## GeSn2Se6 (C2/m): choice of biaxial strain in the (001) plane for a target strain normal to the plane

For GeSn2Se6 (C2/m), the biaxial strain in the (001) plane is varied until the strain normal to the plane comes within 0.4 % of -1.4 %. All runs use CHGNet 0.3.0+D3(BJ) in the chgnet package. Runs are available only at -2.4, -1.2, +1.2 and +2.4 %.

First run: 1.8 % at -1.2 %. The value so far is too high. It is known that a crystal that is stretched in a plane usually gets thinner across it. The next setting is therefore +2.4 %. It gives -3.5 %. A linear estimate from the last two runs puts the target near +1.0 %. The run is made at +1.2 %, the closest available setting. The result is -1.5 %. This is within the tolerance of the target. The search ends.